Using SevenNet-l3i5+D3(BJ) in SevenNet 0.13.0, the biaxial strain in the (0001) plane is varied until the volume per atom of MoS2 (R3m) lies within 0.040 Å³ of 17.341 Å³. Runs are possible at -1.5, -0.75, 0, +0.75 and +1.5 % only, so the answer has to be one of these settings.

At +0.75 %, the first run yields 17.531 Å³. With the value too high, the choice of the next setting follows from the fact that stretching a crystal usually gives it more volume. It is −0.75 %, with a result of 17.159 Å³. According to a straight line through the two latest runs, the target should be met near −0.02 %. The nearest setting, 0 %, gives 17.346 Å³. That result lies close enough to 17.341 Å³, so no further run is needed.

The table that follows gives every run in the sequence in which it was carried out.

\begin{tabular}{lr}
\hline
strain (\%) & volume per atom (Å³) \\
\hline
0.75 & 17.531 \\
-0.75 & 17.159 \\
0 & 17.346 \\
\hline
\end{tabular}